To find the strain along [001] under uniaxial stress that gives TiNb2CN2 (I4mm) a volume per atom of 10.560 Å³ (within 0.010 Å³), I ran a series of PBE calculations in VASP. Of all the settings one might want, only -1.6, -0.8, 0, +0.8 and +1.6 % can actually be computed.

A first run at 0 % comes out at 10.615 Å³.

Here it helps to recall that stretching a crystal usually gives it more volume. The value is currently too high, so the next run uses -1.6 % and gives 10.500 Å³.

The linear estimate from the last two runs is about -0.77 %. The nearest setting I can use is -0.8 %, and it gives 10.557 Å³.

This result is close enough to 10.560 Å³, and the search ends after three runs.